**Screening single layers for a chosen value of the ionisation energy**

This section seeks, among 10 single layers, one whose ionisation energy is 5.064 eV within 0.060 eV. Each candidate is calculated in turn with LAK in VASP. The crystal structures had been relaxed beforehand with r2SCAN. The table below lists the band gap of each candidate, taken from earlier calculations.

| candidate | band gap (eV) |
|---|---|
| Mo2TeSe3 | 1.45 |
| CrClO | 1.88 |
| Mo2TeS3 | 1.57 |
| BiAs5Te7Se2 | 0.64 |
| CrAsS4 | 1.02 |
| In4Te2SeS | 1.94 |
| ZrMo2O8 | 3.79 |
| Pb3Bi2Sb4Te12 | 1.15 |
| CrPS4 | 1.68 |
| Cr2AsPS8 | 1.14 |

Among single layers, a larger band gap has mostly gone with a higher ionisation energy in earlier results, and the choice of candidates follows this.

1. For In4Te2SeS, the first candidate, the ionisation energy comes out as 5.896 eV.
2. To bring the value down, the next candidate is Mo2TeSe3, whose band gap is smaller at 1.45 eV. The result is 5.282 eV.
3. A straight line through the last two results puts the target at a band gap of about 1.28 eV. Of the candidates left, Pb3Bi2Sb4Te12 comes nearest at 1.15 eV, and it gives 5.199 eV.
4. Linear estimation from the last two results gives a band gap of about 0.66 eV. Of the remaining crystals, BiAs5Te7Se2, at 0.64 eV, lies nearest, and it yields 5.024 eV.

Since the result is close enough to the target of 5.064 eV, this is the crystal sought, found after four runs.